Which biaxial strain in the (0001) plane brings the mean nearest-neighbour distance of Hf2AlW2C3 (P-3m1) to 2.2708 Å? We accept results within 0.0020 Å. Each run is done with SevenNet at the SevenNet-l3i5 level. Runs are only possible at -3, -1.5, 0, +1.5 and +3 %.

We start at 0 %. The result is 2.2844 Å. So far the result is too high. From physics, stretching a crystal usually moves its atoms apart. The next setting is chosen on the side this points to. -3 % gives 2.2694 Å. That is close enough to 2.2708 Å. We stop after two runs. For exactly 2.2708 Å, interpolation gives a setting of about -2.72 %.